The pressure at which ZnF2 (rutile) reaches the wanted lattice parameter c

For ZnF2 (rutile), we want a lattice parameter c of 3.1019 Å (within 0.0020 Å) and ask which pressure gives it. Calculations with PBEsol in VASP 6.6.1 were used to find out. The runs were limited to 0, 3, 6, 9 and 12 GPa, so no other settings were available to us.

The first run, at 3 GPa, gives 3.1259 Å. So far the value is too high. We know that pressure usually shortens the lattice parameters, so the next step was 6 GPa, which gave 3.1140 Å. A straight line through the last two runs reaches the target at about 9.1 GPa. The nearest setting we can use is 9 GPa, and it gives 3.1030 Å. This is close enough to 3.1019 Å, and we are done after three runs.